This brief looks for the biaxial strain in the (100) plane at which TaP (I4_1md) has a density of 11.07 g/cm³, to within 0.04 g/cm³. The calculations use vdW-DF-cx and are run with SIESTA. For reference, the available settings are -3, -1.5, 0, +1.5 and +3 %, and no others.

The first run, at 0 %, gives 11.24 g/cm³. The current value is too high. From physics, stretching a crystal usually lowers its density, so the search steps to +3 %. This gives 10.85 g/cm³. A linear estimate based on the two most recent runs points to about +1.3 %. Running at the nearest setting, +1.5 %, gives 11.05 g/cm³. That is close enough to the target of 11.07 g/cm³, and the search stops here.